Find which of 9 crystals that contain lead has a shear modulus within 1 GPa of 32 GPa. Each candidate is calculated in turn, using AM05 in SIESTA.

Earlier calculations give the volume per atom of each candidate, listed below.

| candidate | volume per atom (Å³) |
|---|---|
| PbO (rock salt) | 17.808 |
| NaPb3 (Cu3Au type) | 29.279 |
| Hg3PbS4 (P-43m) | 27.464 |
| PbS (rock salt) | 26.401 |
| Mg3PbSe2S2 (Cmmm) | 21.719 |
| Pb2SeS (P4/mmm) | 27.811 |
| PbClF (P4/nmm) | 20.383 |
| Mg2Pb (antifluorite) | 27.119 |
| PbSe (rock salt) | 29.356 |

Among crystals that contain lead, a larger volume per atom has mostly gone with a lower shear modulus in earlier results, and we use this to choose.

First, Mg3PbSe2S2: 36 GPa. Too high. We therefore take PbS, whose volume per atom is larger (26.401 Å³), and obtain 32 GPa. This crystal therefore meets the requirement, which ends the search.